**Zr2CN (P4/mmm): reaching a set lattice parameter a by adjusting share of Zr replaced by Hf**

For Zr2CN (P4/mmm), I want to know at which share of Zr replaced by Hf the lattice parameter a equals 3.298 Å to within 0.001 Å. I run MACE with MACE-MPA-0 at a series of settings to find out. I can only run calculations at the following settings: 0, 4.17, 8.33 and 16.67 %.

My first calculation was at 0 %. The result is 3.303 Å. Since the first value, taken at one end of the available settings, was too high, the remaining candidates all lie on a single side. Next comes 4.17 %, and it gives 3.301 Å.

A straight line through the last two runs reaches the target at about 10.4 %. The nearest available setting is 8.33 %, which gives 3.298 Å. This result lies within the tolerance, and I ended the search at this point.